At which share of Sc replaced by La does the volume per atom of Sc (hcp) come to 36.9 Å³, within 0.4 Å³? This was determined from PET-OMat-S calculations performed in UPET 0.3.1. Runs are available at 0, 12.5, 50, 87.5 and 100 % and at no other settings.

The search started at 50 %, where the value obtained was 30.8 Å³. With the value too low and only one run available, the direction was uncertain, so a second calculation was carried out at 100 %. It gave 37.7 Å³. The target is enclosed by the results at 50 % and 100 %. The intermediate setting 87.5 % was therefore calculated and returned 35.8 Å³. No setting met the tolerance. The target of 36.9 Å³ lies between the results for 87.5 % and 100 %, which are neighbouring settings, but neither result is close enough. The nearer of the two is 100 %, with 37.7 Å³, and linear interpolation between them places the target at about 95 %.

The table below lists all runs described above in the order in which they were carried out.

```
share replaced (%),volume per atom (Å³)
50,30.8
100,37.7
87.5,35.8
```